At what strain along a shortest lattice vector under uniaxial stress does the band gap of Mo2SeS3 (single layer) reach 1.670 eV, within 0.005 eV? Calculations with PW91 in VASP 6.6.1 answer this. Before these calculations, each structure was relaxed with PBEsol. Only -1.6, -0.8, 0, +0.8 and +1.6 % are open to calculation.

The first setting tried is 0 %. It yields 1.734 eV. The value is too high. One run cannot tell the direction. We try +1.6 % next and get 1.670 eV. That is within the tolerance, so no further run is needed. Total: two runs.